## Screening crystals of space group C2/m that contain selenium by maximum zone-centre phonon frequency without LO shift

The goal is a crystal with a maximum zone-centre phonon frequency without LO shift of 211.6 cm⁻¹, within 4.0 cm⁻¹. The candidates are 9 crystals of space group C2/m that contain selenium. We compute them one after another with MACE-MPA-0+D3(BJ) in MACE 0.3.16. Previous calculations provide the bulk modulus for all candidates. The table below collects them.

```json
[
  {"candidate": "GeSn2Se6", "bulk modulus (GPa)": 26.4},
  {"candidate": "WMoTeSe3", "bulk modulus (GPa)": 63.1},
  {"candidate": "Bi4Se3S3", "bulk modulus (GPa)": 35.3},
  {"candidate": "AlGaSe3", "bulk modulus (GPa)": 61.8},
  {"candidate": "Bi2Sb2Te3Se3", "bulk modulus (GPa)": 32.5},
  {"candidate": "ZrHf4Se10", "bulk modulus (GPa)": 30.5},
  {"candidate": "BiSbTeSe2", "bulk modulus (GPa)": 35.4},
  {"candidate": "W2TeSe3", "bulk modulus (GPa)": 63.6},
  {"candidate": "GeSnSe4", "bulk modulus (GPa)": 28.7}
]
```

Among crystals of space group C2/m that contain selenium, those with a higher bulk modulus mostly have a higher maximum zone-centre phonon frequency without LO shift, according to earlier results. The search uses this trend.

Our first candidate, ZrHf4Se10, yields 216.3 cm⁻¹. Since the value is above the target, we try GeSnSe4, with a lower bulk modulus of 28.7 GPa. This gives 216.2 cm⁻¹. The result is too high. We therefore pick a crystal with a lower bulk modulus: GeSn2Se6, at 26.4 GPa. It gives 213.5 cm⁻¹. This lies within the tolerance, so this crystal is the one looked for.